## Locating the strain along [001] under uniaxial stress at which WMoO6 (P4cc) attains a required uniaxial stress

Using VASP with PBEsol, we determined which strain along [001] under uniaxial stress brings the uniaxial stress of WMoO6 (P4cc) to 1.1 GPa, allowing a deviation of 0.2 GPa. Runs are available at -1.5, -0.75, +0.75 and +1.5 % and at no other settings.

Starting at -0.75 %, we obtain -1.3 GPa. The value obtained so far is too low. Since more stretching needs more tensile stress, the next run was made at +0.75 %, which gives 1.0 GPa. The search therefore ends at +0.75 %, with 1.0 GPa, after two runs.